Lattice parameter a of Na2Cd3Te4 (P-43m) as a function of pressure

We want the pressure that brings the lattice parameter a of Na2Cd3Te4 (P-43m) to 6.7970 Å. A deviation of up to 0.0060 Å is accepted. The runs use PET-OMat-S, in UPET 0.3.1. Bear in mind that the runs are limited to 0, 0.5, 1 and 1.5 GPa.

To begin, we take 1.5 GPa. This yields 6.7249 Å. So far the value is too low. Since pressure usually shortens the lattice parameters, the search moves to 1 GPa. The result is 6.7601 Å. On a straight line through the last two results, the target lies at about 0.48 GPa. At 0.5 GPa, the nearest available setting, we get 6.8000 Å. This is within the tolerance, so the search ends.